Ba2LaTaO6 (Pmm2): adjusting pressure to reach a given minimum direct gap

I ask at which pressure the minimum direct gap of Ba2LaTaO6 (Pmm2) reaches 2.0 eV, within 0.1 eV, and answer it with PBEsol calculations in VASP. The available settings are limited to 0, 2, 4 and 8 GPa. No other settings can be run.

I start at 0 GPa and obtain 3.2 eV.

I began at an extreme setting, and the value came out too high. That leaves the settings on a single side, and of these I take 4 GPa next. The result is 2.7 eV.

A linear estimate from the last two runs puts the target near 9.6 GPa. I run at 8 GPa, the closest available setting, and get 1.9 eV.

This result lies close enough to 2.0 eV, and the search ends after three runs.